At which pressure does the lattice parameter c of FeB4 (Pnnm) come to 2.9805 Å, within 0.0020 Å? This is determined here by calculations with PET-OMAD-S, carried out in UPET. Only the settings 0, 2.5, 5, 7.5 and 10 GPa were available for the runs.

The search begins at 0 GPa, with a result of 2.9942 Å. At this point the result is too high. It is known that pressure usually shortens the lattice parameters. This points the search toward 2.5 GPa, where the value is 2.9841 Å. The direction was correct, but the step fell short. Continuing to 5 GPa gives 2.9743 Å. Both neighbouring settings, 2.5 GPa and 5 GPa, miss the tolerance, although the target of 2.9805 Å lies between their results. The search therefore reports 2.5 GPa as the closest, with 2.9841 Å. Interpolating linearly between the two results gives an estimate of about 3.4 GPa.